The goal is a minimum direct gap of 0.440 eV for Ge4Sn4Te7Se (Cm), within 0.006 eV, by adjusting the biaxial strain in the (100) plane. The runs below were done with r2SCAN in VASP. The set of settings is fixed at -2.25, -1.5, -0.75 and 0 %, and runs outside that set are not possible.

The first calculation is at 0 % and yields 0.502 eV. The first run used a setting at one end of the range, and its value came out too high. That leaves only the settings on one side, so the next run uses −1.5 %. It gives 0.443 eV. That falls within the tolerance around the target, which ends the search.